The question is at which thickness of a film with (010) faces the density of states near the Fermi level of TiWO4 (Cmmm) reaches 0.642 states/eV per atom, within 0.005 states/eV per atom. I answer it with vdW-DF-C09 calculations in SIESTA. Only the following settings can be run: 3.5, 6.9, 10.4 and 13.9 Å.

Starting point: 10.4 Å, with a result of 0.667 states/eV per atom. This is above the target, but one run alone does not show the trend. The second run, at 3.5 Å, gives 0.743 states/eV per atom. That step went the wrong way, so I switched to 13.9 Å on the other side. It gives 0.642 states/eV per atom. This value is acceptable, and I stopped the search.